It is asked at which biaxial strain in the (0001) plane the volume per atom of LiNbO2 (P6_3/mmc) reaches 10.18 Å³, within 0.02 Å³. The question is answered by calculations with MACE-MPA-0 in MACE. The settings open to calculation are restricted to -1, -0.5, 0, +0.5 and +1 %.

A value of 10.15 Å³ results from the first run, at 0 %. The value obtained so far is too low. Since stretching a crystal usually gives it more volume, the next run is made at +1 %, which gives 10.33 Å³. Since the target falls between the values obtained at 0 % and +1 %, a run at +0.5 %, which lies between these settings, follows. The result is 10.24 Å³. Although the results for the neighbouring settings 0 % and +0.5 % lie on either side of the target of 10.18 Å³, both fall outside the tolerance. The best available result is therefore that for 0 %, namely 10.15 Å³. If the result is assumed to vary linearly between 0 % and +0.5 %, the target corresponds to about +0.17 %.